At which pressure does the lattice parameter a of ZrHf2O6 (P-3m1) reach 3.537 Å, within 0.002 Å? Calculations with PET-MAD-S 1.6 in UPET answer this. The available runs use 0, 2.5, 5 and 10 GPa, and nothing lies in between.

A first run at 0 GPa returns 3.579 Å. At this point the value is too high. The next run uses 5 GPa, because pressure usually shortens the lattice parameters, and it gives 3.558 Å. A straight line through the last two runs reaches the target at about 10.0 GPa. The nearest available setting is 10 GPa, and it gives 3.538 Å. That is close enough to the target of 3.537 Å, and the search ends here.